This part searches for a value of the pressure that brings the lattice parameter a of LaAgO2 (P6_3/mmc) to 3.67 Å. Results within 0.01 Å count as a match. The method is LDA, and the program is CP2K 2026.2. We were limited to runs at 0, 5, 10 and 20 GPa.

At 0 GPa, the first run gives 3.79 Å.
So far the result is too high. Since pressure usually shortens the lattice parameters, the next setting should be 5 GPa. The run with 5 GPa gives 3.73 Å.
The last two runs define a straight line. This line reaches the target at roughly 10.0 GPa. The run at the nearest setting, 10 GPa, gives 3.67 Å.
The result matches 3.67 Å within the tolerance. So the search stops after three runs.

The runs described so far are listed below. The first run is at the top.

| pressure (GPa) | a (Å) |
|---|---|
| 0 | 3.79 |
| 5 | 3.73 |
| 10 | 3.67 |